**Selecting from films with (110) faces that contain selenium by electron affinity**

Task: among 11 films with (110) faces that contain selenium, identify one whose electron affinity is 4.9 eV to within 0.1 eV. The electron affinity is obtained with PBE calculations in the unnamed code, one crystal at a time.

From earlier calculations, the mean nearest-neighbour distances of the candidates are as follows.

```
candidate        crystal structure                    film  mean nearest-neighbour distance (Å)
SnSe2(110)                   I-42d                   8.9 Å                                 2.50
InAgSe2(110)                 I-42d                   8.8 Å                                 2.59
Pb7SeS6(110)                  C2/m                   8.3 Å                                 2.74
HgSe(110)              zinc blende                   6.6 Å                                 2.65
CdSe(110)                        –  9 Å, Se at the surface                                 2.63
Pb2SeS(110)                   P4mm                  18.4 Å                                 2.84
Cd2SeS(110)                      –   9 Å, S at the surface                                 2.55
MgSe(110)                rock salt                   7.8 Å                                 2.58
HgCdSe2(110)                Pmn2_1                  11.4 Å                                 2.63
Sn4PbTe4Se(110)               I4mm                  12.8 Å                                 2.97
Pb5Se3S2(110)                 C2/m                   8.2 Å                                 2.78
```

We are guided by earlier results for films with (110) faces that contain selenium: where the mean nearest-neighbour distance is larger, the electron affinity is mostly smaller. Starting with Cd2SeS(110), the calculated electron affinity is 4.5 eV. The result is too low, so a crystal with a smaller mean nearest-neighbour distance comes next: SnSe2(110), with a mean nearest-neighbour distance of 2.50 Å. It gives 4.9 eV. SnSe2(110) meets the target with 4.9 eV, after two runs.